This search looks for the pressure at which the density of NbRuW2O8 (Cmmm) equals 8.571 g/cm³ within 0.020 g/cm³. Each run is a PBE calculation in SIESTA 5.4.2. Calculations can be run at 0, 3, 6, 9 and 12 GPa, but not at values in between or beyond these.

I start at 12 GPa, which gives 8.751 g/cm³.

At this point the result was too high. It is known that pressure raises the density, so the next run used 6 GPa and gave 8.579 g/cm³.

So the answer is 6 GPa, with 8.579 g/cm³, found in two runs.